At which biaxial strain in the (001) plane does the density of Ga2AsCl (Pmn2_1) reach 3.844 g/cm³, within 0.008 g/cm³? I answer this question with PET-MAD-S 1.6 calculations in UPET. I can only run the calculation at the following settings: -2, -1, 0, +1 and +2 %.

I start with a run at 0 % and obtain 3.887 g/cm³.

My result is too high at this point. Since stretching a crystal usually lowers its density, the next setting should be +1 %. It gives 3.846 g/cm³.

This is within the tolerance, so the search ends here.